Finding the biaxial strain in the (100) plane that gives TiO2 (Pbcn) a chosen band gap

For TiO2 (Pbcn), we look for the biaxial strain in the (100) plane that gives a band gap of 2.536 eV, to within 0.007 eV. Each run is a PBE calculation in Quantum ESPRESSO. We can carry out runs at -1.5, -0.75, 0, +0.75 and +1.5 % and at no other settings.

The first run, at 0 %, gives 2.600 eV. This is too high, and a single run does not tell us which way to go. A second run at +0.75 % gives 2.541 eV. That is close enough to the target of 2.536 eV, so we stop.